I search for the pressure that gives LaLuAl2O6 (P4/mmm) a lattice parameter a of 5.287 Å, within 0.003 Å. The runs use PBE in VASP. I can run the calculations at 0, 2, 4 and 6 GPa and at no other settings.

The first result, at 4 GPa, is 5.270 Å. The value so far is too low. Since pressure usually shortens the lattice parameters, I move to 2 GPa, which gives 5.286 Å. This meets the target 5.287 Å within the tolerance, so no further runs are needed.